Here we want to know what biaxial strain in the (001) plane brings the volume per atom of NiPt7Si5Ge3 (Pm) to 15.4 Å³, within a tolerance of 0.1 Å³. Each step is a calculation with PBEsol using VASP. For this question, the allowed settings are -2.4, -1.2, 0, +1.2 and +2.4 %. A run at any other setting is not possible.

Starting at 0 %, the result is 15.0 Å³.

So far the value is too low. Since stretching a crystal usually gives it more volume, the next setting should lie on the side this points to, so we try +1.2 %. It gives 15.2 Å³.

Next, we draw a straight line through the last two points. It meets the target near +2.4 %, so we run at +2.4 %, the closest setting, and get 15.4 Å³.

Since this lies within the tolerance, no further runs are needed.